## Finding the pressure that gives Cs2InAuBr6 (Fm-3m) a chosen density

For Cs2InAuBr6 (Fm-3m), we want the pressure that gives a density of 5.114 g/cm³ within 0.020 g/cm³. Calculations with PBE in Quantum ESPRESSO 7.5 settle this. We can run the calculations at 0, 0.5, 1 and 2 GPa, and at no other settings.

The search begins with a run at 0 GPa, which gives 5.033 g/cm³. Because pressure raises the density, a value that is too low calls for 0.5 GPa next. This run gives 5.126 g/cm³. At 0.5 GPa, the result of 5.126 g/cm³ meets the target of 5.114 g/cm³, after two runs. If we interpolate between the runs, 5.114 g/cm³ itself corresponds to about 0.435 GPa.